To locate the strain along [11-20] under uniaxial stress at which SiGe9 (R3m) attains a uniaxial stress of −2.5 GPa within 0.2 GPa, we performed MACE-MPA-0 calculations in MACE at several settings. Only the settings -2, -1, +1 and +2 % are admissible in the runs, which means that the search proceeds over these values alone.

The search opens with a run at −1 %, which gives −1.2 GPa. As the current result is too high and more stretching needs more tensile stress, the search continues on the side this indicates, with −2 %. That run gives −2.4 GPa. This lies within the tolerance around the target of −2.5 GPa, so the search ends here after two runs.